**Dependence of the density of FeCoB2 (P2_1/m) on strain along [001] under uniaxial stress**

The question addressed is at which strain along [001] under uniaxial stress the density of FeCoB2 (P2_1/m) comes to 7.257 g/cm³, within 0.006 g/cm³. It is answered with PBEsol calculations in GPAW 26.7.0. Only the settings 0, +1.5, +3 and +4.5 % are available for runs.

The initial calculation is performed at +3 % and yields 7.293 g/cm³. Because stretching a crystal usually lowers its density, and the value so far is too high, the search was moved to +4.5 %. A value of 7.255 g/cm³ was found. With this, 7.257 g/cm³ is reached within the tolerance, and no further setting is tried.